The aim here is to find the share of Ta replaced by Mo at which TaSiGe (I4mm) has a mean nearest-neighbour distance of 2.6874 Å, give or take 0.0060 Å. Each run uses MACE-MPA-0 in MACE. Runs can be done only at 0, 25, 50, 75 and 100 %, and at no other settings.

At 100 %, the first result is 2.6207 Å. Run one used an extreme setting, and its value was too low. That leaves settings on one side only, and 50 % comes next, giving 2.6679 Å. Drawing a straight line through the last two results puts the target near 29 %. We run the nearest available setting, 25 %, and get 2.6893 Å. Close enough to 2.6874 Å, so no further runs are needed.